### Volume per atom of Sb (Pm-3m) as a function of pressure

The pressure giving Sb (Pm-3m) a volume per atom of 27.86 Å³ (within 0.10 Å³) is sought. Each run uses LDA in CP2K. Runs are available only at 0, 1.5, 3, 4.5 and 6 GPa.

Initial setting 0 GPa, result 28.52 Å³. The result is too high, and pressure lowers the volume per atom. That points to 1.5 GPa, which was run next and gives 27.82 Å³. The result is close enough to 27.86 Å³. Search ends. For reference: 27.86 Å³ exactly at about 1.41 GPa (interpolated).